I want to know at which pressure the lattice parameter a of YRh2Si2 (I4/mmm) reaches 4.0148 Å, within 0.0020 Å. I answer this with r2SCAN calculations in VASP 6.6.1. The available runs cover 0, 2, 4 and 6 GPa and nothing in between.

Starting at 0 GPa, I obtain 4.0430 Å. At this point the value was too high, and it is known that pressure usually shortens the lattice parameters. Following that, I tried 4 GPa, which gave 4.0136 Å. That is within the tolerance, so I ended the search here after two runs.